Target: a density of 4.746 g/cm³ within 0.500 g/cm³, among 12 crystals that contain germanium. Each candidate is calculated in turn with optB86b-vdW in VASP.

The table gives the mean atomic mass, already known, for every candidate.

| candidate | mean atomic mass (u) |
|---|---|
| Pt4SiGe (C2/m) | 146.84 |
| Si3Ge (C2/m) | 39.22 |
| GeBi2Te4 (R-3m) | 143.00 |
| GeSn (zinc blende) | 95.67 |
| GeSeS (P3m1) | 61.22 |
| MnNi4Ge3 (Im-3m) | 63.45 |
| Ir4SiGe (R-3m) | 144.93 |
| GePb2C (P3m1) | 124.76 |
| Ni2SiGe (P2_1/m) | 54.53 |
| Si2Ge (C2/m) | 42.93 |
| ZnGeP2 (P-4m2) | 49.99 |
| GeO (P4/nmm) | 44.31 |

In earlier results for crystals that contain germanium, the density is mostly higher where the mean atomic mass is higher. Candidates are chosen accordingly. First candidate: GeSn, giving 5.436 g/cm³. Too high. Next is GeSeS, whose mean atomic mass is lower at 61.22 u, giving 4.747 g/cm³. This crystal meets the target 4.746 g/cm³ within the tolerance and ends the search after two runs.